Here the question is which crystal among 12 crystals that contain indium reaches an effective electron mass of 0.128 mₑ, within 0.020 mₑ. We calculate the effective electron mass candidate by candidate with PBEsol in Quantum ESPRESSO.

From earlier calculations we know the band gap of each candidate, and these values are collected in the table that follows.

| candidate | band gap (eV) |
|---|---|
| LiInO2 (P4_12_12) | 1.740 |
| TaVIn2O8 (Amm2) | 3.242 |
| ScIn3N4 (P3m1) | 0.549 |
| Sc3GaInN5 (Cm) | 1.012 |
| YGaIn2N4 (P3m1) | 0.422 |
| ScInN2 (I-42d) | 1.832 |
| Al2GaIn2N5 (R3m) | 0.707 |
| YScIn2N4 (C2/m) | 1.867 |
| MgGa2In2CdO8 (Cm) | 1.340 |
| CsRbLiInCl6 (F-43m) | 2.867 |
| GaInP2 (P-4m2) | 0.902 |
| Ga3InP4 (P3m1) | 0.823 |

The choice of candidates is guided by earlier results for crystals that contain indium, in which a larger band gap mostly comes with a larger effective electron mass. The first candidate is MgGa2In2CdO8, and the calculation gives 0.204 mₑ. The result lies above the target. Following the rule of thumb, we pick a crystal whose band gap is smaller, namely Sc3GaInN5 (1.012 eV), and obtain 0.460 mₑ. Against our expectation, the result for Sc3GaInN5 moved away from the target, a reminder that the band gap is only a rough guide. The search continues. Because the value is above the target, we look for a smaller band gap and take ScIn3N4 (0.549 eV). Its result is 0.107 mₑ. From the last two results, a linear estimate gives a band gap of roughly 0.577 eV. Among the candidates left, Al2GaIn2N5 is nearest with 0.707 eV. The result is 0.126 mₑ. The search among the crystals is complete, since this one meets the target of 0.128 mₑ.